Which of these 14 crystals of three elements reaches a formation energy of -2.34 eV/atom, to within 0.10 eV/atom? Candidates were calculated one by one, PBEsol in VASP. Candidates with their known mean atomic mass:

```
candidate,structure,mean atomic mass (u)
Ba3AgN,P6_3/mmc,106.8
BiSbO4,Cmmm,65.8
Fe3Co2Ni7,Pmm2,58.0
K2PdF4,I4/mmm,37.2
HfV3O8,Pmmm,38.3
YSbO4,I4_1/amd,45.8
Ni4Bi3Sb,P-6m2,122.9
Cu2AgPt,P2,107.5
NbW2Mo,Pmmm,139.1
ZrSiO4,Fmmm,30.6
AlGaO3,R-3c,28.9
BaSrAl8,P4/mmm,44.1
CsK3Au4,Im-3m,129.8
PdPtS2,I4_122,91.4
```

Among crystals of three elements, a higher mean atomic mass has mostly gone with a higher formation energy in earlier results, so the search uses that.

First candidate: Ba3AgN, with a formation energy of -0.38 eV/atom. Too high, so next a crystal with a lower mean atomic mass: HfV3O8 (38.3 u), which gives -2.66 eV/atom. Linear estimate from the last two points: mean atomic mass about 47.9 u. Nearest candidate left: YSbO4 at 45.8 u. Result: -2.32 eV/atom. That is close enough to -2.34 eV/atom to be within the tolerance, so this crystal is the one sought.